# Finding the strain along [0001] under uniaxial stress that gives NbSiC2 (P3m1) a chosen density

This section finds the strain along [0001] under uniaxial stress at which NbSiC2 (P3m1) has a density of 4.865 g/cm³, within 0.006 g/cm³. The runs use r2SCAN in VASP 6.6.1. The calculations cover only the settings -2.4, -1.2, 0, +1.2 and +2.4 %.

The search starts at -2.4 %. This gives 4.988 g/cm³. So far the value is too high. It is known that stretching a crystal usually lowers its density. The search therefore moves to 0 %, which gives 4.930 g/cm³. By a linear estimate from the last two runs, the target lies at about +2.7 %. The next run is at +2.4 %, the closest setting. It gives 4.864 g/cm³. That is within the tolerance, so no further run is needed.